The aim is to find, among 11 crystals that contain potassium, a crystal whose band gap is 3.48 eV within 0.10 eV. We use PBE in ABINIT 10.8.3 and calculate one candidate at a time.

Each candidate's mean atomic mass is available in advance, as listed below.

| candidate | mean atomic mass (u) |
|---|---|
| K5AuSb2 (R-3m) | 79 |
| KLuS2 (R-3m) | 70 |
| KLi2AuO2 (I4mm) | 47 |
| KYS2 (R-3m) | 48 |
| K2Be2BiAs (P-6m2) | 63 |
| KScZr2O6 (Amm2) | 36 |
| CsKSnCl6 (F-43m) | 56 |
| KAgMo2C2 (P-6m2) | 60 |
| KScHf2O6 (Amm2) | 54 |
| Cs3KAg2Sb2 (Pm) | 112 |
| KNaZn2F6 (Fm-3m) | 31 |

Among crystals that contain potassium, a higher mean atomic mass has in earlier results mostly gone with a smaller band gap, and we use this to pick the next candidate.

The first candidate is KYS2, and its band gap comes out as 2.35 eV.

Since the value is too low, we move to KNaZn2F6, which has a lower mean atomic mass (31 u). The result is 3.66 eV.

A straight line through the last two results puts the target at a mean atomic mass of about 33 u. Of the crystals left, KScZr2O6 comes nearest, at 36 u, and gives 3.41 eV.

So this is the crystal that matches the target of 3.48 eV, and the search ends.